Searching crystals of space group Pm-3m for a target elastic constant C11

Which of 15 crystals of space group Pm-3m has an elastic constant C11 of 85 GPa, within 20 GPa? We calculate the elastic constant C11 for one candidate at a time, with PET-OMat-S in UPET.

Here is the mean nearest-neighbour distance of each candidate, as known from earlier calculations.

```
candidate  mean nearest-neighbour distance (Å)
CdSn3Te4                                  3.17
TiO                                       2.04
Fe4N                                      2.05
Hf3TiN4                                   2.24
Ti4CN3                                    2.14
Sc3SnC                                    2.46
Hf4CN3                                    2.28
MnCd3O4                                   2.36
Zr4CN3                                    2.31
Sc3MoN                                    2.38
Sr3PCl3                                   3.03
SrCo3O4                                   2.30
ZrRu3C                                    2.21
Sc3TlC                                    2.47
Hf3InN4                                   2.29
```

Among crystals of space group Pm-3m, a larger mean nearest-neighbour distance mostly goes with a lower elastic constant C11, as earlier results show. This guides our next pick.

The first candidate is SrCo3O4. Its elastic constant C11 comes out as 226 GPa.

This is too high. So we pick a crystal with a larger mean nearest-neighbour distance: Sc3TlC, with 2.47 Å. It gives 202 GPa.

Above the target. Next comes Sr3PCl3, with a larger mean nearest-neighbour distance of 3.03 Å. It gives 81 GPa.

That matches the target of 85 GPa, and we stop here after three runs.